Runs with PBE in GPAW 26.7.0 are used to find the strain along [0001] under uniaxial stress at which CaLu2ZrCu4 (R-3m) reaches a density of 7.822 g/cm³. A deviation of up to 0.006 g/cm³ is accepted. The settings available for runs are -1.5, -0.75, 0, +0.75 and +1.5 %, and no others.

The first run, at +1.5 %, gives 7.701 g/cm³. The value so far is too low. We know that stretching a crystal usually lowers its density. This points to +0.75 % as the next setting. It gives 7.731 g/cm³. A linear estimate from the last two runs points to about -1.52 %. We run at -1.5 %, the closest setting available. The result is 7.820 g/cm³. The tolerance is met, so the search ends. It took three runs in total.